# Al2GaN3 (I4/mmm): band gap against biaxial strain in the (100) plane

Which biaxial strain in the (100) plane brings the band gap of Al2GaN3 (I4/mmm) to 4.89 eV? We accept results within 0.01 eV. Each run is done with GPAW at the PBE0@PBE level. We did not relax the structures again here. They had already been relaxed with PBEsol. The list of possible settings is fixed: -2.25, -1.5, -0.75 and 0 %. Runs at other settings are not possible.

Starting point: 0 %. This gives 4.63 eV.

The opening run used one end of the settings. Its value is below what we want. Only the settings on one side can help now. With -1.5 %, the result is 4.89 eV.

The result falls within the tolerance. The search is done, with two runs in total.